# Tuning the band gap of InSe (R3m) by pressure

For InSe (R3m), we need the pressure at which its band gap comes to 0.553 eV within 0.010 eV. We find it with PBEsol+D3 runs in GPAW. Any run has to use one of 0, 1.5, 3 and 4.5 GPa.

At 0 GPa, the first result is 0.285 eV.

Because the first run already sat at one end of the range and came out too low, the search can only move to one side. With 1.5 GPa, the result is 0.366 eV.

Drawing a straight line through the last two points puts the target near 5.0 GPa. We run the closest available setting, 4.5 GPa, and get 0.557 eV.

The target of 0.553 eV is thus met within the tolerance after three runs.